The task is to find the biaxial strain in the (001) plane at which YIn4N5 (I4/m) has a volume per atom of 12.82 Å³, within 0.02 Å³. The calculations use PBEsol in VASP 6.6.1. The available settings are limited to -1.5, -0.75, 0, +0.75 and +1.5 %.

The search begins at 0 %, which gives 12.94 Å³. So far the value is too high. It is known that stretching a crystal usually gives it more volume. This points to -1.5 % as the next setting. The result is 12.73 Å³.

A straight line through the last two runs reaches the target near -0.86 %. The nearest available setting is -0.75 %, which gives 12.83 Å³. This matches the target of 12.82 Å³ within the tolerance. The search stops here.